Search over biaxial strain in the (001) plane for a target strain normal to the plane of LuAlGa2O6 (Cm)

This search looks for the biaxial strain in the (001) plane that gives LuAlGa2O6 (Cm) a strain normal to the plane of -0.51 % ± 0.20 %. The runs are made with PET-OMAD-S in UPET. The available settings are limited to -3, -1.5, +1.5 and +3 %.

The search begins at -1.5 %, which gives 0.86 %. So far the value is too high. It is known that a crystal that is stretched in a plane usually gets thinner across it. This points to +3 % as the next setting. The result is -1.45 %. A straight line through the last two runs reaches the target near +1.2 %. The nearest available setting is +1.5 %, which gives -0.61 %. The result is close enough to the target. No further runs are needed.